Thickness of a film with (001) faces and the mean nearest-neighbour distance of Ni (fcc)

At which thickness of a film with (001) faces does the mean nearest-neighbour distance of Ni (fcc) reach 2.427 Å, within 0.003 Å? PBEsol calculations in VASP answer this. The entries for this crystal cover 3.5, 6.9, 10.4 and 13.9 Å and no other settings.

A first calculation at 3.5 Å yields 2.366 Å. Because the first run, at the end of the range, gave too low a value, all remaining candidates lie on one side. The next is 6.9 Å, with a result of 2.407 Å.

Since the last step fell short in the right direction, the search moves on to 10.4 Å. The result is 2.418 Å. Right direction, not far enough: the next run is at 13.9 Å, giving 2.426 Å. This value is close enough to 2.427 Å, so no further runs are needed. Total: four runs.

All runs described above are listed below in the order in which they were made.

<table>
<tr><th>thickness (Å)</th><th>mean nearest-neighbour distance (Å)</th></tr>
<tr><td>3.5</td><td>2.366</td></tr>
<tr><td>6.9</td><td>2.407</td></tr>
<tr><td>10.4</td><td>2.418</td></tr>
<tr><td>13.9</td><td>2.426</td></tr>
</table>